## The mean nearest-neighbour distance of KAlMo2O8 (P-3m1) as a function of biaxial strain in the (0001) plane

The task is to find the biaxial strain in the (0001) plane that brings the mean nearest-neighbour distance of KAlMo2O8 (P-3m1) to 1.8795 Å within 0.0005 Å. To this end, calculations were performed with PET-OMat-S in UPET. Runs are possible at -2.4, -1.2, 0, +1.2 and +2.4 % and at no other settings.

The initial run was made at 0 % and produced 1.8730 Å. The value obtained so far is too low. Since stretching a crystal usually moves its atoms apart, the next run was made at +1.2 %, which gives 1.8759 Å. A straight line through the last two runs reaches the target at about +2.7 %. The nearest available setting is +2.4 %, which gave 1.8792 Å. This lies within the tolerance of the target, and the search is concluded after three runs.

The following table records each of these runs in the sequence in which it was performed.

```
strain (%)  mean nearest-neighbour distance (Å)
0                                        1.8730
1.2                                      1.8759
2.4                                      1.8792
```